There are 8 crystals of space group P2/m to choose from. We want one with a band gap of 1.0 eV, give or take 0.1 eV. We calculate one candidate at a time with r2SCAN in GPAW 26.7.0. Before these calculations, the structures had been relaxed with a different method, LDA. For each candidate, the mean atomic mass is known in advance. The values are listed here.

| candidate | mean atomic mass (u) |
|---|---|
| ScCdS2Cl | 51 |
| CuSbBr4 | 84 |
| CuSbI4 | 115 |
| CuSbCl4 | 55 |
| YScIn2N4 | 52 |
| YScGaInN4 | 47 |
| InCdS2Cl | 65 |
| AlCdS2Cl | 48 |

Among crystals of space group P2/m, a higher mean atomic mass mostly goes with a smaller band gap. This is known from earlier results. It guided my choice.

1. First we calculate YScGaInN4. It gives 2.0 eV.
2. The result is above the target. The next candidate should have a higher mean atomic mass. We choose CuSbBr4, at 84 u. It gives 1.0 eV.

The value is close enough to 1.0 eV. This crystal is the answer.